# Finding the share of Ca replaced by Mg that gives CaO (rock salt) a chosen lattice parameter a

Using PBE in Quantum ESPRESSO, we look for the share of Ca replaced by Mg that brings the lattice parameter a of CaO (rock salt) to 4.8383 Å, within 0.0300 Å. Keep in mind that the settings are fixed in advance. Only 0, 25, 50, 75 and 100 % can be used.

A first calculation at 25 % yields 4.7170 Å. The value is below the target. With only one run, the direction is not yet known, so we try 75 % next, which gives 4.4393 Å. A straight line through the last two runs reaches the target at about 3 %. The nearest available setting is 0 %, which gives 4.8252 Å. With this result close enough to 4.8383 Å, the search ends after three runs.

The runs discussed above are gathered in the following table, listed in the order they were carried out.

| share replaced (%) | a (Å) |
|---|---|
| 25 | 4.7170 |
| 75 | 4.4393 |
| 0 | 4.8252 |